**Search among crystals of space group P-4m2 for a given minimum optical phonon frequency**

The task is to find which of 15 crystals of space group P-4m2 has a minimum optical phonon frequency of 110.8 cm⁻¹, within 3.0 cm⁻¹. Single-candidate runs with PET-OMAD-S in UPET are used.

The candidates and their bulk modulus, taken from earlier calculations:

| candidate | bulk modulus (GPa) |
|---|---|
| HgZnTe2 | 45 |
| In3AgAs2Se2 | 52 |
| GaIn3As2N2 | 85 |
| ScAlN2 | 167 |
| In4AsP3 | 62 |
| Ga3InSb4 | 46 |
| ZnCdSe2 | 56 |
| Si7C | 105 |
| MgHgSe2 | 48 |
| Ga2AsN | 104 |
| Cd2TeS | 48 |
| AlIn5P6 | 67 |
| Al4Cu11Ag | 131 |
| Si7Ge8Sn | 72 |
| Y3GaN4 | 121 |

In earlier results for crystals of space group P-4m2, bulk modulus and minimum optical phonon frequency mostly rise together, with a higher bulk modulus corresponding to a higher minimum optical phonon frequency. Candidates are chosen accordingly. The first candidate is MgHgSe2. Its minimum optical phonon frequency comes out as 32.9 cm⁻¹. Since the result falls short of the target, the search turns to Ga2AsN, whose bulk modulus is higher, at 104 GPa. Its result is 109.1 cm⁻¹. This meets the target within the tolerance, and the search among the crystals ends here.